**Selecting among crystals that contain barium by longitudinal speed of sound**

Here the aim is to find, among 13 crystals that contain barium, one with a longitudinal speed of sound of 3.65 km/s, within 0.10 km/s. The calculations use PET-MAD-S 1.6+D3(BJ) in UPET and cover one candidate at a time.

For each candidate, the mean nearest-neighbour distance is already known from earlier calculations. The following table gives these values.

```
candidate           mean nearest-neighbour distance (Å)
Ba3WO6 (R-3)                                      2.137
BaZnAsF (P4/nmm)                                  2.593
BaZnSbF (P4/nmm)                                  2.687
Ba3CaH8 (Pm-3m)                                   2.525
BaZnPF (P4/nmm)                                   2.543
Ba2ZrSnO6 (P4/mmm)                                2.239
BaScGeH (P-6m2)                                   2.534
Ba2TiSnO6 (P4/mmm)                                2.163
Ba6BiAsN2 (Fm-3m)                                 2.932
BaCd2SeC (P3m1)                                   2.560
Ba3CaBr8 (Pm-3m)                                  3.178
BaLiTeF (P4/nmm)                                  2.714
Ba2TiPbO6 (Fm-3m)                                 2.176
```

Among crystals that contain barium, the mean nearest-neighbour distance and the longitudinal speed of sound mostly move in opposite directions. So a larger mean nearest-neighbour distance points to a lower longitudinal speed of sound. This guides the next choice.

Ba3CaH8 is the first candidate. Its longitudinal speed of sound is 4.37 km/s.

Since this is too high, BaLiTeF is chosen next. Its mean nearest-neighbour distance, 2.714 Å, is larger. It gives 3.86 km/s.

The value is too high. So the search moves to a larger mean nearest-neighbour distance. The next candidate is Ba6BiAsN2 (2.932 Å), which gives 3.71 km/s.

This crystal is the one sought. The search took three runs.